Progress report: searching crystals of three elements for a given minimum direct gap

The question is which of 12 crystals of three elements has a minimum direct gap of 4.450 eV, within 0.100 eV. I answer it by calculating the candidates one after another with PBE0@PBE in GPAW 26.7.0. All structures were relaxed beforehand with LDA, and I kept them fixed for the calculations reported here.

For every candidate I already have the mean atomic mass, given in this table.

```
candidate	mean atomic mass (u)
Al2AsP (P-4m2)	39.96
GaIn2N3 (P3m1)	56.90
CaSeS (Cc)	50.37
GaAlSb2 (Cm)	85.06
MgPbS2 (R3m)	73.91
MgCdTe2 (P3m1)	97.98
LaNbO4 (P-4m2)	49.30
NaYF4 (R-3m)	31.31
AlIn5N6 (P31m)	57.09
CdSnO3 (R-3)	55.82
Al2GaP3 (P3m1)	36.10
AlGa2N3 (P3m1)	34.74
```

I used a trend from earlier results for crystals of three elements. Those with a higher mean atomic mass mostly have a smaller minimum direct gap.

I started with MgPbS2. Its minimum direct gap comes out as 3.046 eV.

Since the result is too low, I moved to AlIn5N6, whose mean atomic mass is lower at 57.09 u. The result is 1.969 eV.

Against the rule of thumb, AlIn5N6 took the result further from the target. The mean atomic mass is clearly not the only factor, and the search goes on. Since the result is too low, I moved to AlGa2N3, whose mean atomic mass is lower at 34.74 u. The result is 4.501 eV.

This is the crystal I was looking for, so the search ends after three runs.